**Which of the crystals that contain tin has the wanted effective electron mass?**

Among 16 crystals that contain tin, which one reaches an effective electron mass of 0.37 mₑ within 0.02 mₑ? The effective electron mass is calculated for a single candidate at a time, using PBEsol in Quantum ESPRESSO. Earlier calculations provide the minimum direct gap of every candidate. We collect them in the following table.

| candidate | structure | minimum direct gap (eV) |
|---|---|---|
| Al2SnO5 | Pnma | 2.58 |
| Si3SnO8 | C2 | 3.54 |
| SnSiO4 | I4_1md | 2.37 |
| Sn3N4 | P31c | 0.33 |
| Li2WSnO6 | P4/m | 2.47 |
| Sn3P4 | P-43m | 0.76 |
| Zn2GeSnO6 | R3 | 1.44 |
| HfSnO3 | cubic perovskite | 1.70 |
| SnSiO4 | C222_1 | 3.00 |
| Sr2ZrSnO6 | I4/m | 4.11 |
| TaIrSn | half-Heusler | 1.54 |
| ZnSnO3 | Pca2_1 | 0.71 |
| Na2SnAs2S6 | P-3 | 1.51 |
| PtSn3S8 | R-3m | 0.95 |
| ScInSiSnO7 | P1 | 2.90 |
| ZnCdSnTe3 | P3m1 | 1.05 |

To choose the next candidate, we rely on a trend seen in earlier results for crystals that contain tin: a larger minimum direct gap mostly comes with a larger effective electron mass.

Our first choice is Zn2GeSnO6. Its effective electron mass is 0.20 mₑ. Too low, so we move to a larger minimum direct gap and try Al2SnO5 (2.58 eV). Its result is 0.36 mₑ. This crystal meets the target of 0.37 mₑ within the tolerance, which ends the search after two runs.